The density of BaTiO3 (R3m) is to be brought to 6.3 g/cm³, within 0.1 g/cm³, by adjusting the pressure. All runs use CHGNet 0.3.0 in the chgnet package. The runs were restricted to 0, 3, 6 and 12 GPa, and no other settings can be evaluated.

The run at 0 GPa returns 5.7 g/cm³. At this stage the result is too low. It is known that pressure raises the density. The search therefore moves to 3 GPa, where the value is 5.9 g/cm³.

Moving further in the same direction, the next run is made at 12 GPa, with the result 6.3 g/cm³. This meets the target within the tolerance. The search concludes after three runs.

The complete record of runs, in the order in which they were made, is as follows.

<table>
<tr><th>pressure (GPa)</th><th>density (g/cm³)</th></tr>
<tr><td>0</td><td>5.7</td></tr>
<tr><td>3</td><td>5.9</td></tr>
<tr><td>12</td><td>6.3</td></tr>
</table>